Candidate selection for a required formation energy among crystals that contain aluminium

The task is to find which of 11 crystals that contain aluminium has a formation energy of -0.692 eV/atom, to within 0.090 eV/atom. The formation energy is calculated for one candidate at a time with PBE in Quantum ESPRESSO.

The table below lists the volume per atom of every candidate, as obtained in earlier calculations.

| candidate | structure | volume per atom (Å³) |
|---|---|---|
| TiAl4Co | R-3m | 17.130 |
| Al3In2CuO8 | Cm | 11.388 |
| Al2In3BN6 | P31m | 12.264 |
| ZnAl | CsCl type | 16.276 |
| Al3Ni2Rh | P-3m1 | 12.691 |
| MnAlNi6 | P4/mmm | 11.350 |
| Hf2AlCu | P3m1 | 18.717 |
| La3Al2RuO9 | P4/mmm | 11.629 |
| Al2BAs2P | Imm2 | 19.138 |
| Zn2Al3GaO8 | Cm | 10.380 |
| AlInBiP | Pmm2 | 29.345 |

In crystals that contain aluminium, earlier calculations show the formation energy tending to be higher when the volume per atom is larger. Candidates are chosen with this in mind.

La3Al2RuO9 was calculated first and gives -2.821 eV/atom.

Next comes Al2BAs2P, chosen for its larger volume per atom of 19.138 Å³ because the last result was too low, and it yields -0.236 eV/atom.

From the last two results, a linear estimate puts the target at a volume per atom of roughly 17.813 Å³. Among those left, TiAl4Co is nearest with 17.130 Å³. It yielded -0.021 eV/atom.

TiAl4Co departs from the rule of thumb, its result lying further from the target, so the volume per atom alone is an imperfect guide. Being too high, this points towards a smaller volume per atom. The candidate Al3Ni2Rh, with a volume per atom of 12.691 Å³, gives -0.748 eV/atom.

This crystal meets the requirement, and no further candidates need checking.